**A survey of crystals that contain tantalum for a target formation energy**

There are 12 crystals that contain tantalum to choose from, and the aim is a formation energy of 0.8765 eV/atom, within 0.0400 eV/atom. Each candidate's formation energy is computed separately at the PET-MAD-S 1.6 level in UPET.

Previous calculations provide the volume per atom for all of the candidates. These values are given below.

| candidate | volume per atom (Å³) |
|---|---|
| TaNb3W4 (Cmmm) | 16.992 |
| TaNb2V3N6 (P31m) | 11.785 |
| TaMoN (P4/nmm) | 12.382 |
| Ti2TaAl10W3 (P4mm) | 15.414 |
| HfTaZnPt (P4mm) | 17.056 |
| TaPd8 (I4/mmm) | 15.134 |
| Ta2V3Si (P6_3/mmc) | 14.675 |
| TaW6 (C2/m) | 16.191 |
| Ta3SiGe4 (P-43m) | 24.036 |
| Sc2TaSbN4 (P-6m2) | 11.830 |
| TaNb2P3 (Cm) | 15.895 |
| HfTa2C3 (Cmcm) | 11.486 |

For crystals that contain tantalum, previous results indicate that the formation energy tends to be higher when the volume per atom is larger. This tendency informs which candidate is tried.

The calculation for HfTa2C3, the first candidate, yields −0.8710 eV/atom.

Being too low, the result points towards a larger volume per atom. The choice falls on Ta3SiGe4 (24.036 Å³), which gives 0.8694 eV/atom.

This crystal therefore meets the requirement, and the search is complete.